The question here is simple: which biaxial strain in its plane gives NiO (single layer) a mean nearest-neighbour distance of 1.9203 Å, to within 0.0030 Å? We answer it step by step with MS2 calculations in GPAW 26.7.0. Each calculation has to use one of the settings listed here: -1, 0, +1 and +2 %.

Our first calculation is at 0 %. The result is 1.9030 Å.

So far the value is too low. Since stretching a crystal usually moves its atoms apart, the next setting to try is +2 %, which gives 1.9411 Å.

A straight line through the last two runs reaches the target at about +0.9 %. The nearest setting available is +1 %, which gives 1.9221 Å.

That falls within the tolerance, and the search is complete.